Objective: a minimum direct gap of 1.350 eV ± 0.100 eV among 10 crystals of three elements. Method: PBEsol in VASP, one candidate per run.

Starting point: mean nearest-neighbour distance per candidate, from earlier calculations.

| candidate | mean nearest-neighbour distance (Å) |
|---|---|
| Sc3BN4 (P3m1) | 1.89 |
| HfSiO4 (P-42_1m) | 1.83 |
| Sc4AlN5 (I4/m) | 2.16 |
| Mg2TeS (R3m) | 2.54 |
| Zn3HgSe4 (Cm) | 2.47 |
| LaLuO3 (R-3c) | 2.20 |
| TaVO5 (Pnma) | 1.76 |
| Li4TiO4 (Cmcm) | 1.88 |
| Bi2SO2 (P-3m1) | 2.46 |
| SnSiO4 (I4_1/amd) | 1.71 |

The choice of candidates follows a trend seen earlier for crystals of three elements. Where the mean nearest-neighbour distance is larger, the minimum direct gap is mostly smaller. The search begins with LaLuO3, for which the result is 3.822 eV. This is too high, so a crystal with a larger mean nearest-neighbour distance is next: Mg2TeS, with 2.54 Å. It gives 1.377 eV. The search ends here with this crystal. Total: two runs.